We look for the strain along [1-100] under uniaxial stress that brings the electronic permittivity of ZrHf2S6 (P-3m1) to 7.77 (tolerance 0.01), calculating with r2SCAN+D3(BJ) in the unnamed plane-wave code. Keep in mind that runs are restricted to -0.75, 0, +0.75 and +1.5 %.

Run one is at 0 % and yields 7.71.

The value is below the target. To see which way the setting acts, we try −0.75 % and get 7.77. That is within the tolerance, so the search stops here.